## Searching crystals that contain palladium for a target longitudinal speed of sound

We look for a crystal with a longitudinal speed of sound of 3.33 km/s, give or take 0.07 km/s, among 12 crystals that contain palladium. The longitudinal speed of sound is computed for one candidate after another, with SevenNet-0 in SevenNet 0.13.0. Below is the volume per atom of each candidate, as found in earlier calculations.

| candidate | structure | volume per atom (Å³) |
|---|---|---|
| Ti3CoPd2Ge3 | Amm2 | 15.2 |
| Co3Pd4Sn4 | P3m1 | 16.7 |
| Ag2PdSn | Pm | 18.4 |
| CaPd | CsCl type | 22.1 |
| Ag6AuPd | P4/mmm | 17.7 |
| YCdPd | P-62m | 22.1 |
| Pd3GePb2 | R-3m | 19.7 |
| Ni2PdPt | C2/m | 13.5 |
| PdPt3 | Cu3Au type | 15.6 |
| Pd2Si | antifluorite | 15.8 |
| MnCo2Pd5 | Cmmm | 14.3 |
| MnFeNiPd | P4mm | 13.0 |

In earlier results for crystals that contain palladium, the ones whose volume per atom is larger mostly have a longitudinal speed of sound that is lower, so the volume per atom is a useful guide here. We start with Co3Pd4Sn4, which gives a longitudinal speed of sound of 3.98 km/s. Being too high, this points towards a larger volume per atom. The candidate Pd3GePb2, with a volume per atom of 19.7 Å³, gives 3.05 km/s. From a straight line through the last two results, the target lies at a volume per atom of about 18.8 Å³. The best match left is Ag2PdSn, with 18.4 Å³, and it gives 3.12 km/s. That is too low, so a crystal with a smaller volume per atom is next: Ag6AuPd, whose volume per atom is 17.7 Å³. It gives 3.35 km/s. So this is the one, and no further candidates need checking.